Runs with GFN1-xTB in tblite 0.8.0 determine at which biaxial strain in the (0001) plane the volume per atom of AlIn4P5 (R3m) comes to 25.08 Å³, within 0.05 Å³. No settings other than -3, -2, -1 and 0 % are available for runs.

First run at 0 %: 25.42 Å³.

So far the result is too high, and because stretching a crystal usually gives it more volume, the search moves to -2 %: 24.79 Å³.

Taking the last two runs as a straight line, the target falls at about -1.1 %. The closest setting available, -1 %, yields 25.11 Å³.

This meets the target within the tolerance. The search ends after three runs.